The goal is to find the strain along [100] under uniaxial stress that brings the minimum direct gap of Ba3ZrTi2O9 (P4mm) to 1.985 eV, with a tolerance of 0.006 eV. Each run is a rev-vdW-DF2 calculation in CP2K. The crystal structures had been relaxed with PBEsol before these calculations. In this exercise, calculations are limited to -1.2, 0, +1.2 and +2.4 %.

At 0 %, the first calculation gives 2.055 eV.

Too high so far. Since one run says nothing about the direction, we add a run at +2.4 %. It gives 1.987 eV.

The result is within the tolerance, and the search is finished after two runs.